On locating a prescribed mean nearest-neighbour distance among crystals that contain tin

It is asked which of 12 crystals that contain tin has a mean nearest-neighbour distance of 2.2095 Å, within 0.0400 Å. The mean nearest-neighbour distance is calculated with vdW-DF-C09 in SIESTA for one candidate at a time.

The mean atomic mass of each candidate is already known and is listed in the table below.

| candidate | structure | mean atomic mass (u) |
|---|---|---|
| CdSnO2 | P4mm | 66 |
| SnSeS | R3m | 77 |
| CdSn3Se4 | C2/m | 98 |
| AuSn4 | Ccce | 134 |
| Mg4SnTeSe4 | R3m | 66 |
| Au2HgSnSe4 | I-42m | 129 |
| SiSn | Cm | 73 |
| MgGe2SnO7 | C2 | 36 |
| SiGeSn | Ima2 | 73 |
| Ta3Sn | Pm-3n | 165 |
| SrCaTiSnO6 | Pmmm | 39 |
| Si2Ge3SnN8 | Pm | 36 |

In earlier results for crystals that contain tin, the mean nearest-neighbour distance mostly rises with the mean atomic mass, a higher mean atomic mass going with a larger mean nearest-neighbour distance. This trend guides the selection.

The first candidate is SrCaTiSnO6, for which a mean nearest-neighbour distance of 2.1214 Å is obtained.

The value is too low. The next candidate is therefore CdSnO2, whose mean atomic mass is higher, at 66 u, and for which 2.2252 Å is obtained.

Since this value lies within the tolerance, the crystal is identified as the one that was sought, two runs having been made in all.